Which of 10 crystals of space group P-3m1 has a shear modulus of 18.9 GPa within 4.0 GPa? To answer this, candidates were calculated one after another using SevenNet-l3i5 as implemented in SevenNet 0.13.0. The following table lists, for each candidate, the mean nearest-neighbour distance established in earlier calculations.

| candidate | mean nearest-neighbour distance (Å) |
|---|---|
| SrCa2As2 | 3.01 |
| Hf3Mo3Si2C4 | 2.28 |
| SrCa2P2 | 2.93 |
| Hf3V3Al6C10 | 2.08 |
| Mn9AgIr2N3 | 2.08 |
| Hf2TiC2N | 2.25 |
| ScTaS2 | 2.56 |
| SrCa2N2 | 2.49 |
| MnNiP2 | 2.32 |
| Sr3ZrNb2O9 | 2.22 |

Earlier results for crystals of space group P-3m1 show that those with a larger mean nearest-neighbour distance mostly have a lower shear modulus, and this trend was used to guide the choice of candidates.

Starting with Hf3Mo3Si2C4, the calculated shear modulus is 90.0 GPa. The value lies above the target. The next candidate, SrCa2P2, has a larger mean nearest-neighbour distance of 2.93 Å and yields 21.5 GPa. The calculation for SrCa2P2 yields 21.5 GPa, satisfying the target. This concluded the search after two runs.